# SnBiSbTe4 (single layer): tuning the electron affinity through the strain along the line at right angles to a shortest lattice vector under uniaxial stress

The question is this. At which strain along the line at right angles to a shortest lattice vector under uniaxial stress does the electron affinity of SnBiSbTe4 (single layer) reach 4.281 eV, within 0.010 eV? Calculations with HSE06@PBE in GPAW will answer it. A prior relaxation with PBE provided the crystal structures. Calculations are available only at the following settings: 0, +1, +2 and +3 %.

The search starts at 0 %, which gives 4.253 eV. The value from the first run is too low. That run used the outermost setting, so nothing lies further in that direction. We therefore turn to +2 %, and obtain 4.390 eV. The results at 0 % and +2 % bracket the target. We choose +1 %, which lies between them. The value is 4.316 eV. Neither 0 % nor +1 % gives a result within the tolerance, although the target of 4.281 eV lies between them. No other setting lies in between. The closest result is 4.253 eV, from 0 %. A straight line between the two points meets the target near +0.4 %.